**Search among films with (001) faces for a given electron affinity**

Candidates are 13 films with (001) faces. Want electron affinity at 3.5 eV, within 0.1 eV. LDA in SIESTA, one at a time. Before these runs, all structures were relaxed with PBEsol. Known from earlier runs: the band gap of each candidate. See the table.

| candidate | crystal structure | film | band gap (eV) |
|---|---|---|---|
| KF(001) | rock salt | 15.9 Å | 5.8 |
| CrO2(001) | P4_2/mnm | 5.8 Å | 0.5 |
| PbTe(001) | rock salt | 6.4 Å | 1.2 |
| Ta3N5(001) | Cmcm | 10.2 Å | 1.1 |
| ZnWO4(001) | P2/c | 9.9 Å | 2.8 |
| MgSiO3(001) | C2/m | 5.5 Å | 2.8 |
| AlH3(001) | Pnnm | 8.6 Å | 1.9 |
| HfSO(001) | P2_13 | 5.6 Å | 2.5 |
| AlPO4(001) | P2_1 | 13.4 Å | 4.6 |
| Ag2CO3(001) | P2_1/m | 14.8 Å | 0.8 |
| WPbS4(001) | I4_1/a | 11.6 Å | 0.8 |
| Al2O3(001) | C2/m | 5.5 Å | 3.0 |
| HfPbO3(001) | Pnma | 5.8 Å | 3.5 |

We pick using a trend seen before in films with (001) faces. Those with a larger band gap mostly have a smaller electron affinity. The trend is not assumed beyond films with (001) faces.

First calculation, Ag2CO3(001): 5.6 eV. The value is too high. With a larger band gap of 2.8 eV, ZnWO4(001) is next and gives 5.1 eV. Over target, so larger band gap next. Candidate AlPO4(001), band gap 4.6 eV. Result: 3.5 eV. So this crystal meets the target of 3.5 eV. Search finished after three runs.